At what pressure does the density of LaScO3 (P3m1) reach 5.665 g/cm³, within 0.020 g/cm³? Calculations with SevenNet-l3i5+D3(BJ) in SevenNet 0.13.0 answer this. Runs are available only at 0, 2, 4 and 8 GPa.

The first run, at 0 GPa, gives 5.576 g/cm³. A value that is too low calls for a change of setting. It is known that pressure raises the density. This points to 2 GPa. With 2 GPa, the value is 5.676 g/cm³.

The result meets the target within the tolerance. No further runs are needed. By interpolation, exactly 5.665 g/cm³ corresponds to about 1.78 GPa.